Question: which of 12 crystals that contain cobalt has a maximum zone-centre phonon frequency without LO shift of 263.8 cm⁻¹, within 9.0 cm⁻¹? Method: PET-OMat-S in UPET, one candidate per run. Below is the mean nearest-neighbour distance for every candidate. These values were calculated earlier.

| candidate | structure | mean nearest-neighbour distance (Å) |
|---|---|---|
| CaCoF4 | Cmmm | 2.0949 |
| Al5Co2Ir3 | C2/m | 2.5232 |
| Co2NiCu | I4/mmm | 2.4601 |
| HfCoIr2Si4 | Pm | 2.3711 |
| CoCuAg2 | Pmm2 | 2.6768 |
| Al2CoRu | P2_1 | 2.4289 |
| Fe2CoNi | Cmmm | 2.5062 |
| CoNi2Cu | R3m | 2.4693 |
| V2Co | antifluorite | 2.3996 |
| MgCo6Sn6 | P6/mmm | 2.6495 |
| Fe2CoPtB2 | Pma2 | 2.1633 |
| CoIr2Si6 | I4/mmm | 2.3988 |

Within crystals that contain cobalt, the maximum zone-centre phonon frequency without LO shift is mostly lower where the mean nearest-neighbour distance is larger. Earlier results show this trend. It guides which candidate comes next. The first run is for Al5Co2Ir3. Its maximum zone-centre phonon frequency without LO shift is 372.2 cm⁻¹. Above the target. The search turns to CoCuAg2, whose mean nearest-neighbour distance is 2.6768 Å, a larger value. Its result is 203.0 cm⁻¹. Linear estimate from the last two results: mean nearest-neighbour distance of about 2.6216 Å. Nearest remaining candidate: MgCo6Sn6, at 2.6495 Å. Result: 268.9 cm⁻¹. This crystal is the one sought. The search ends.